Which of 15 crystals that contain antimony has a shear modulus of 27.88 GPa, within 2.00 GPa? To answer this, the candidates are calculated one at a time with r2SCAN in the unnamed plane-wave code.

The table below lists the mean nearest-neighbour distance of each candidate. These values come from earlier calculations.

| candidate | structure | mean nearest-neighbour distance (Å) |
|---|---|---|
| Na6BiSb | P-6m2 | 3.13 |
| Al2InSb3 | Imm2 | 2.70 |
| Ga4SbAs2P | P-42m | 2.45 |
| AlGaBSb3 | Imm2 | 2.51 |
| MgZnSi2Sb2As2 | C2 | 2.48 |
| IrSb3 | Im-3 | 2.64 |
| GaIn5SbAs5 | P3m1 | 2.62 |
| Al4SbAs2P | P-42m | 2.46 |
| LaSb | rock salt | 3.28 |
| K2ZnCdSb2 | P-6m2 | 3.05 |
| In2CuSbSe2 | I-4m2 | 2.58 |
| NaLi2Lu3Rh3Sb3 | Imm2 | 2.82 |
| Al3Ga3SbAs5 | P3m1 | 2.47 |
| Ba2ScSbO6 | Fm-3m | 2.19 |
| ZnCdSb4 | F222 | 2.78 |

For crystals that contain antimony, a larger mean nearest-neighbour distance mostly goes with a lower shear modulus. The search uses this as a guide.

The search begins with MgZnSi2Sb2As2, which gives 32.16 GPa. Since this is too high, AlGaBSb3 is chosen next. Its mean nearest-neighbour distance, 2.51 Å, is larger. It gives 41.30 GPa. This is further from the target than before, although the rule of thumb said otherwise. The case of AlGaBSb3 shows that the mean nearest-neighbour distance is not all that counts. The search goes on. Since the value is too high, the next candidate has a larger mean nearest-neighbour distance: Al2InSb3 with 2.70 Å, giving 28.91 GPa. This crystal fits. Three runs were made in all.